We searched 11 crystals of space group R3m for one with a bulk modulus of 167.6 GPa, within 6.0 GPa, calculating the bulk modulus of each candidate in turn with SevenNet-0 in SevenNet.

Before the search began, we collected the mean nearest-neighbour distance of each candidate from earlier calculations, as shown in the table.

| candidate | mean nearest-neighbour distance (Å) |
|---|---|
| TiNb3CN3 | 2.181 |
| Al4InN5 | 1.918 |
| In7Sb2P5 | 2.609 |
| Si8Ge5C | 2.307 |
| MnZnS2 | 2.371 |
| ScInCdO4 | 2.136 |
| ZrHf2CN | 2.229 |
| MgAl3GaCdO8 | 1.964 |
| Al7Sb2P5 | 2.403 |
| HgPbTeSe | 2.851 |
| Ti4CrFe2Cu | 2.541 |

Previous results for crystals of space group R3m pointed to a lower bulk modulus in those with a larger mean nearest-neighbour distance, and this served as the guide for the search.

1. The first candidate was HgPbTeSe, whose bulk modulus came out at 29.8 GPa.
2. Since the value was too low, the next candidate had a smaller mean nearest-neighbour distance. This was MnZnS2, with a mean nearest-neighbour distance of 2.371 Å, and it gave 64.0 GPa.
3. The result was below the target, and we moved to a smaller mean nearest-neighbour distance with MgAl3GaCdO8 (1.964 Å), which gave 170.8 GPa.

This was the crystal we had been looking for, and the search ended there.